## Search over pressure for a specified Fermi velocity of NiCu (Cmmm)

This memo sets out a search for the pressure giving NiCu (Cmmm) a Fermi velocity of 3.351 ×10⁵ m/s within 0.009 ×10⁵ m/s, using PBE calculations in Quantum ESPRESSO. Runs are limited to 0, 3, 6, 9 and 12 GPa, and no intermediate settings are available.

At 0 GPa the result is 3.219 ×10⁵ m/s. The first result, taken at the end of the range, falls short of the target. That leaves settings on one side only, and 3 GPa is tried next, giving 3.267 ×10⁵ m/s. On a linear estimate the target lies at roughly 8.2 GPa, so the next run was at 9 GPa. It gives 3.354 ×10⁵ m/s. This meets the target of 3.351 ×10⁵ m/s within tolerance. The search is complete after three runs.